Our target is a shear modulus of 74.8 GPa, within 5.0 GPa, among 12 crystals of four elements. Candidates are calculated one at a time with PET-OMat-S in UPET. Each candidate's volume per atom is already available from earlier calculations, and we list these values here.

```
candidate           volume per atom (Å³)
InAu2SnSb (P3m1)                    25.2
Sr2MnCrO6 (P4/mmm)                  11.6
MnNi4PdPt2 (Pmm2)                   13.0
CsGeI2Cl (Pmmm)                     39.3
ZrHf5CN5 (Cm)                       11.9
AlNi4CuSe8 (F-43m)                  19.1
In4As2PN (P1)                       24.9
GaIn2Sb2N (P3m1)                    26.9
MgZn3Cd2O6 (P3m1)                   13.8
Zr2V2SiGe (P4mm)                    16.7
MnFeNi5Pt (Imma)                    11.9
Ta2Nb2C3N (P3m1)                    11.2
```

In earlier results for crystals of four elements, candidates with a larger volume per atom mostly had a lower shear modulus, so we let the volume per atom steer the search.

The first candidate is Zr2V2SiGe, with a shear modulus of 52.5 GPa.

Being below the target, this calls for a candidate with a smaller volume per atom. MnNi4PdPt2, at 13.0 Å³, gives 75.2 GPa.

That result lies within the tolerance, which makes this crystal the one sought. The search took two runs in total.